This section looks for a Debye temperature of 351.1 K, within 10.0 K, among 12 crystals of space group P-4m2. We compute the Debye temperature of each candidate separately, with PET-OMAD-S in UPET.

The table below gives the mean nearest-neighbour distance of every candidate. These values come from earlier calculations.

```
candidate   mean nearest-neighbour distance (Å)
B2SbP                                    2.0601
La3YAl8                                  2.9483
Cd2TeS                                   2.6159
GaAlSb2                                  2.6530
GaAlAs2                                  2.4568
Ga2AsP                                   2.3879
Mg2AgAuSb2                               2.7764
GePbC2                                   2.0748
ZnCd3S4                                  2.4537
GaAlP2                                   2.3610
Cd2SeS                                   2.5573
KNaHgTe2                                 3.0682
```

Earlier results for crystals of space group P-4m2 show that those with a larger mean nearest-neighbour distance mostly have a lower Debye temperature. This guides the choice of candidate.

We start with GePbC2. The calculated Debye temperature is 409.2 K. This is too high. So a crystal with a larger mean nearest-neighbour distance is next: GaAlP2, with a mean nearest-neighbour distance of 2.3610 Å. It gives 445.9 K. GaAlP2 does not follow the rule of thumb. Its result is further from the target. Other factors besides the mean nearest-neighbour distance must matter. We go on. Since the result is too high, Cd2SeS comes next. Its mean nearest-neighbour distance of 2.5573 Å is larger. The calculation gives 190.0 K. The last two results define a straight line. It meets the target at a mean nearest-neighbour distance of about 2.4337 Å. ZnCd3S4, at 2.4537 Å, is nearest among those left. It yields 240.9 K. This is too low. So a crystal with a smaller mean nearest-neighbour distance is next: Ga2AsP, with a mean nearest-neighbour distance of 2.3879 Å. It gives 349.2 K. This crystal meets the target of 351.1 K. No more candidates need testing.